Which biaxial strain in the (001) plane gives Mg3Zn3Se5S (Cm) a minimum direct gap of 2.102 eV, allowing 0.010 eV? The answer comes from calculations with rSCAN, run in GPAW 26.7.0. The crystal structures had been relaxed with r2SCAN before these calculations. Runs can only be done at 0, +0.75, +1.5 and +2.25 %. Nothing in between is available.

The first run, at 0 %, gives 2.274 eV.

With the first run at an extreme setting giving too high a value, there was only one way to go, and +1.5 % was run next, giving 2.096 eV.

This lies within the tolerance, and the search ends.